# Density of Si3Ge3N8 (Imm2) as a function of biaxial strain in the (001) plane

Task: find the biaxial strain in the (001) plane at which Si3Ge3N8 (Imm2) has a density of 5.62 g/cm³, give or take 0.01 g/cm³. Each run uses LDA in the unnamed code. Bear in mind that the runs are limited to -1.5, 0, +1.5 and +3 %.

Run one, at +3 %, returns 5.32 g/cm³. So far the value is too low. Since stretching a crystal usually lowers its density, the search moves to +1.5 %. The result is 5.42 g/cm³.

Fit a straight line to the last two points. It meets the target at about −1.5 %. So the next run is at −1.5 %, the nearest setting, and gives 5.62 g/cm³. That lies within the tolerance. The search is complete after three runs.